The question is at which biaxial strain in the (0001) plane the volume per atom of ZrSiO4 (P6_3mc) reaches 23.38 Å³, within 0.03 Å³. This can be answered with calculations using PBEsol in ABINIT 10.8.3. The set of settings is fixed at 0, +1, +2 and +3 %, and runs outside that set are not possible.

The first calculation is at 0 % and yields 23.28 Å³. The value so far is too low. Since stretching a crystal usually gives it more volume, the next setting to try is +2 %, which gives 23.60 Å³. From a straight line through the two most recent results, the target should be at about +0.6 %. The run at +1 %, as close as possible to that, gives 23.44 Å³. The neighbouring settings 0 % and +1 % give results on either side of 23.38 Å³, but both miss the tolerance, and there is nothing in between to try. The better of the two is +1 %, with 23.44 Å³. Linear interpolation between them suggests the target would be reached at about +0.6 %.